A search by minimum direct gap among crystals that contain sulfur

This search goes through 11 crystals that contain sulfur to find a minimum direct gap of 4.38 eV, within 0.09 eV. We calculate the minimum direct gap with r2SCAN+rVV10 in VASP 6.6.1 for one crystal at a time. A relaxation with r2SCAN precedes these calculations and supplies the structures.

The following table shows the mean atomic mass, known in advance for every candidate.

| candidate | mean atomic mass (u) |
|---|---|
| ZnPbSeS (P3m1) | 96 |
| In4TeSe2S (Cm) | 97 |
| SnPb4S5 (R-3m) | 111 |
| TiSn3Se4S4 (C2/m) | 71 |
| BaAu2S2 (I4/mmm) | 119 |
| Pb3Te2S (I4/mmm) | 151 |
| MgS (NiAs type) | 28 |
| K2VAgS4 (Fddd) | 46 |
| AlGaS3 (Cc) | 39 |
| KScPb2S6 (Amm2) | 69 |
| ZnCd2HgS4 (P3m1) | 77 |

Among crystals that contain sulfur, a higher mean atomic mass mostly goes with a smaller minimum direct gap, as earlier results show. The search uses this to choose its candidates.

The first candidate, KScPb2S6, gives 0.87 eV. The result lies below the target. We therefore turn to MgS, whose mean atomic mass of 28 u is lower, and obtain 4.43 eV. This value meets the target of 4.38 eV, so the search has found its crystal.